## Which biaxial strain in its plane gives Mg4I5Br3 (single layer) the wanted film height

The question is at which biaxial strain in its plane the film height of Mg4I5Br3 (single layer) reaches 3.438 Å, within 0.009 Å. I answered it with PET-OMAD-S calculations in UPET 0.3.1. Settings other than 0, +1.5, +3 and +4.5 % cannot be run.

I started at +3 %, which gives 3.362 Å. Too low. One point does not tell which way to move, so the next run is at 0 % and gives 3.455 Å. The results at 0 % and +3 % bracket the target. At +1.5 %, between them, the value is 3.409 Å. No setting reaches the target of 3.438 Å within the tolerance. The target lies between the results for 0 % and +1.5 %, which are neighbouring settings, but neither result is close enough. The closest is 0 %, at 3.455 Å. A straight line between the two results reaches 3.438 Å at about +0.6 %.